We want the change in volume per atom of WMo2N3 (Cmc2_1) to equal -2.3 %, within 0.1 %. The setting we vary is the pressure. Each run is an r2SCAN calculation in VASP 6.6.1. Only the following settings can be chosen for a run: 2.5, 5, 7.5 and 10 GPa.

The first run is at 5 GPa. It gives -1.3 %. We are too high. A single run cannot show the right direction. The second run, at 2.5 GPa, gives -0.7 %. Let us use a straight line through the last two results. It suggests about 9.2 GPa. The closest setting we can run is 10 GPa. The result there is -2.5 %. The target lies between the results at 5 GPa and 10 GPa. So we try 7.5 GPa, which lies between them. It gives -1.9 %. The settings 7.5 GPa and 10 GPa are neighbours. The target of -2.3 % lies between their results. Neither result is within the tolerance, though. The closer one is 10 GPa, with -2.5 %. A straight line between the two results reaches the target at about 9.2 GPa.